Calculations with HSE06+D4 in the unnamed plane-wave code determine at which biaxial strain in the (001) plane the band gap of C (diamond) comes to 5.204 eV within 0.009 eV. A preceding relaxation with PBE provides the crystal structures used here. The available settings are limited to -1.5, -1, -0.5 and 0 %.

A first run at 0 % gives a value of 5.269 eV. Because the first run already sits at the end of the available range and its result is too high, the search continues on the one remaining side with −1 %, which yields 5.145 eV. The last two runs define a straight line that meets the target at about −0.52 %. We therefore calculate at −0.5 %, the nearest option, which gives 5.208 eV. The search ends at −0.5 %, which gives 5.208 eV and thus meets the target.